Which of the crystals of space group C2/m has the wanted formation energy

The formation energy of 9 crystals of space group C2/m is not yet known. One with -2.014 eV/atom, within 0.070 eV/atom, is wanted. They are calculated one at a time with r2SCAN in the unnamed plane-wave code.

For all candidates the mean atomic mass is known in advance.

```
candidate   mean atomic mass (u)
AlIn2N3                       50
TiNbCN                        42
Ni2Pt2W                      138
In2O3                         56
Sc5AlN6                       28
ScAlGa6N8                     38
HfW2Si6                       79
VAg4                          96
ZrHf2Ti2N5                    61
```

Among crystals of space group C2/m, those with a higher mean atomic mass mostly have a higher formation energy. Earlier results show this. The search uses it. The first calculation, for In2O3, gives -1.751 eV/atom. This is above the target. A candidate with a lower mean atomic mass is needed, and TiNbCN (42 u) is chosen. It gives -1.252 eV/atom. This is a step away from the target, contrary to the rule of thumb. The mean atomic mass of TiNbCN did not predict it well. The search continues. To bring the value down, we need a lower mean atomic mass. Sc5AlN6 has 28 u and gives -2.007 eV/atom. This meets the target. Sc5AlN6 has -2.007 eV/atom, against -2.014 eV/atom.